Identification of a crystal with a given minimum direct gap among crystals of space group C2/m

The question addressed was which of 16 crystals of space group C2/m attains a minimum direct gap of 3.0 eV, within 0.2 eV. The minimum direct gap was calculated successively for single candidates, using G0W0@PBE with VASP 6.6.1. The calculations were based on structures relaxed in advance with PBEsol.

The mean atomic mass was available for every candidate in advance and is tabulated below.

| candidate | mean atomic mass (u) |
|---|---|
| Li5NbO5 | 18.87 |
| Ga2O3 | 37.49 |
| Zr2HfSiO8 | 43.08 |
| BaSn2PbS4 | 88.77 |
| Li4BrCl3 | 26.75 |
| Mg2ZnHg3O6 | 67.65 |
| TiO2 | 26.62 |
| ZnSiO3 | 28.29 |
| Zr3SiO8 | 35.81 |
| Si2Ge | 42.93 |
| Li5SbO5 | 21.50 |
| CaMg2Hg3O6 | 65.54 |
| TaAlO4 | 45.32 |
| SiGe3 | 61.49 |
| Sr2PtSeO6 | 54.53 |
| Cs2LiGaH4F2 | 38.45 |

In earlier results for crystals of space group C2/m, candidates with a higher mean atomic mass mostly showed a smaller minimum direct gap. The search is directed accordingly. The search was started with Sr2PtSeO6. Its minimum direct gap was found to be 4.2 eV. The value exceeds the target. Accordingly, Mg2ZnHg3O6, whose mean atomic mass is higher at 67.65 u, was calculated next and yielded 2.9 eV. This crystal meets the tolerance and is recorded as the result of the search, which required two runs.